Among 11 crystals of two elements, one with a band gap of 3.400 eV to within 0.200 eV is sought. Candidates are calculated one after another, using r2SCANh in VASP. Structural relaxation preceded the calculations and was carried out with PBE.

The mean atomic mass of each candidate is already known and is listed below.

| candidate | structure | mean atomic mass (u) |
|---|---|---|
| TiO2 | I4_1/amd | 26.62 |
| AlN | rock salt | 20.49 |
| Cu2O | Pn-3m | 47.70 |
| HfO2 | Pca2_1 | 70.16 |
| Ta2O5 | Pmmn | 63.13 |
| ZrO2 | P4_2/mnm | 41.07 |
| In2Se3 | Imm2 | 93.31 |
| SiO2 | P4_12_12 | 20.03 |
| InAs | zinc blende | 94.87 |
| Si7Ge | I-42m | 33.65 |
| In2Te3 | Imm2 | 122.49 |

The selection relies on a trend seen in earlier results for crystals of two elements: a higher mean atomic mass mostly accompanies a smaller band gap.

The search begins with Cu2O, which gives 1.562 eV. The result is too low. The next candidate therefore has a lower mean atomic mass: AlN, at 20.49 u, which gives 5.975 eV. A linear estimate from the last two results puts the target near a mean atomic mass of 36.37 u. The nearest remaining candidate is Si7Ge (33.65 u), which yields 1.174 eV. From the last two results, a linear estimate locates the target at a mean atomic mass of about 27.55 u. TiO2, at 26.62 u, is the closest candidate left and gives 3.344 eV. This meets the target: TiO2 gives 3.344 eV, after four runs.